**Which of the films with (11-20) faces has the wanted electron affinity**

The aim is to identify, among 11 films with (11-20) faces, a crystal with an electron affinity of 3.622 eV within 0.060 eV, calculating the electron affinity of one candidate after another with LAK in VASP 6.6.1. Before these calculations, each structure was relaxed with PBEsol. Earlier calculations give the band gap of each candidate, as listed in the table below.

| candidate | crystal structure | film | band gap (eV) |
|---|---|---|---|
| InN(11-20) | wurtzite | 8.8 Å | 0.7 |
| NaBeAs(11-20) | P6_3/mmc | 7.6 Å | 2.2 |
| CdHgTeS(11-20) | P3m1 | 8.7 Å | 1.4 |
| ScCuS2(11-20) | P3m1 | 9.3 Å | 1.4 |
| BaAgBi(11-20) | P6_3/mmc | 9.8 Å | 0.4 |
| GaAlN2(11-20) | P3m1 | 9.4 Å | 2.9 |
| MgZnNF(11-20) | P-6m2 | 7.0 Å | 1.7 |
| Al3Sb2As(11-20) | P3m1 | 10.6 Å | 1.0 |
| AlSb(11-20) | – | 11 Å, Sb at the surface | 1.5 |
| Pb3SeS2(11-20) | P-3m1 | 8.4 Å | 1.7 |
| YHSe(11-20) | P-6m2 | 3.8 Å | 1.5 |

The choice is guided by earlier results for films with (11-20) faces, in which the electron affinity mostly falls as the band gap rises.

1. The first candidate is GaAlN2(11-20), with a calculated electron affinity of 3.187 eV.
2. As the result is too low, the search moves to a smaller band gap and takes MgZnNF(11-20) (1.7 eV), which comes out at 3.037 eV.
3. For MgZnNF(11-20) the result departed from the target against expectation, showing that the band gap is only part of the picture. The search carries on from here. Since the result lies below the target, the next candidate should have a smaller band gap. The crystal Al3Sb2As(11-20), with 1.0 eV, gives 4.174 eV.
4. Since the result lies above the target, the next candidate should have a larger band gap. The crystal AlSb(11-20), with 1.5 eV, gives 3.655 eV.

The result lies within the allowed deviation from the target, and this crystal ends the search.